For NbReS4 (single layer), the question is which biaxial strain in its plane gives an ionisation energy of 5.823 eV, to within 0.007 eV. It is answered with LDA calculations in Quantum ESPRESSO. Structures come from an earlier relaxation with PBE. No settings other than 0, +0.8, +1.6 and +2.4 % are available for calculation.

The first run, at 0 %, gives 5.968 eV.

An extreme setting was tried first and gave too high a value. The remaining options all lie on one side, so +1.6 % comes next: 5.868 eV.

Drawing a straight line through the last two results gives about +2.32 %, so the next run is at +2.4 %, the nearest setting. It gives 5.823 eV.

This is within the tolerance, so the search ends.